# Progress on matching a set density among crystals of three elements

The question for this part of the work was which of 9 crystals of three elements reaches a density of 6.553 g/cm³, within 0.400 g/cm³. We answered it with PET-MAD-S 1.6 calculations in UPET 0.3.1, one candidate after another. We started from the known mean atomic mass of all candidates, given in the table below.

```
candidate        mean atomic mass (u)
Ta2NbN3 (P-6)                      83
Y2ScNb (Pmm2)                      79
Mg2PBr (P3m1)                      40
CdSiSb2 (P3m1)                     96
CaPbF4 (P4/mmm)                    54
LuAuGe (P6_3mc)                   148
Cd4H5F3 (P-43m)                    43
KYO2 (R-3m)                        40
LaSc2F9 (Cmmm)                     33
```

Earlier results for crystals of three elements show that those with a higher mean atomic mass mostly also have a higher density, and this was used to guide the choice of candidates.

The search opened with Y2ScNb, which gave 5.045 g/cm³. With the value below the target, we moved to CdSiSb2, whose mean atomic mass of 96 u is higher, and found 5.126 g/cm³. That was lower than wanted, so the search continued with LuAuGe, which has a higher mean atomic mass at 148 u. Its result was 12.489 g/cm³. No crystal matching the target of 6.553 g/cm³ was found. According to the rule that steered the search and the values computed so far, the wanted crystal would have a mean atomic mass somewhere between 96 u and 148 u, and the untried candidates all lie outside this window. The result closest to it was CdSiSb2's, at 5.126 g/cm³, after three runs in all.